Among 14 crystals of space group F-43m, a crystal with a minimum direct gap of 2.933 eV, within 0.200 eV, is sought. Candidates are calculated one after another with r2SCAN, using VASP 6.6.1.

The following table gives, for each candidate, the mean nearest-neighbour distance taken from earlier calculations.

| candidate | mean nearest-neighbour distance (Å) |
|---|---|
| LaTiAlSnO6 | 2.07 |
| NaLaHfPbO6 | 2.21 |
| LiTiAlPd | 2.65 |
| GeCO4 | 1.43 |
| BaSrZrTiO6 | 2.17 |
| CsKLaAgCl6 | 2.94 |
| SrCaOsH6 | 1.92 |
| KBaNbSnO6 | 2.18 |
| Al5AuS8 | 2.34 |
| BaSrZrSnO6 | 2.23 |
| NaClO4 | 1.71 |
| TiMnIrGe | 2.59 |
| Li6PClO5 | 1.85 |
| HfAl2Ru | 2.73 |

Earlier results for crystals of space group F-43m show that those with a larger mean nearest-neighbour distance mostly have a smaller minimum direct gap. This guides the choice of candidates.

1. The first crystal taken up is Al5AuS8, and its minimum direct gap is found to be 1.755 eV.
2. Since the value falls short of the target, the next candidate should have a smaller mean nearest-neighbour distance. The calculation for LaTiAlSnO6, whose mean nearest-neighbour distance is 2.07 Å, gives 2.346 eV.
3. The straight line defined by the two most recent results reaches the target at a mean nearest-neighbour distance near 1.80 Å. Accordingly, Li6PClO5 is calculated next, its mean nearest-neighbour distance of 1.85 Å being the closest among those left. The result is 6.410 eV.
4. A linear estimate through the last two points indicates a mean nearest-neighbour distance of about 2.04 Å for the target. The remaining candidate nearest to this is SrCaOsH6, at 1.92 Å, which gives 2.925 eV.

This crystal is therefore the one sought, and the search ends here.